Calculations with PBEsol in VASP are used to find the thickness of a film with (001) faces at which NbIrSi (Pnma) has a surface energy of 3.07 J/m², to within 0.02 J/m². No settings other than 3.6, 7.3, 10.9 and 14.5 Å were considered in the runs.

At 10.9 Å, the first run yields 3.13 J/m². Too high a value is obtained, so a second run is made at 14.5 Å to establish the direction. The result is 3.15 J/m². The value moved away from the target with the last step. The setting is taken to the other side, to 7.3 Å, and gives 3.06 J/m². This result lies within the tolerance, so no further runs are made.